## Data for VWS4 (single layer): mean nearest-neighbour distance against biaxial strain in its plane

The biaxial strain in its plane at which the mean nearest-neighbour distance of VWS4 (single layer) comes to 2.3651 Å, within 0.0010 Å, is sought. Calculations were performed with PBEsol in the unnamed code. No settings other than 0, +0.8, +1.6 and +2.4 % were considered in the calculations.

The first run, at 0 %, gives 2.3483 Å. The next run used +0.8 %, which gave 2.3546 Å. This setting was chosen on the side indicated by physics, since stretching a crystal usually moves its atoms apart and the preceding value was too low. The target is estimated at about +2.13 % by a straight line through the two latest runs. The nearest setting that can be used is +2.4 %, and it gives 2.3681 Å. The target lies between the results at +0.8 % and +2.4 %, so +1.6 %, which lies between them, is taken next. It gives 2.3612 Å. The closest result, 2.3681 Å, was obtained with +2.4 %, but it lies outside the tolerance, as does the result for the other neighbouring setting. Of the two settings, +1.6 % and +2.4 %, neither reaches 2.3651 Å, which lies between their results. Linear interpolation gives about +2.05 %.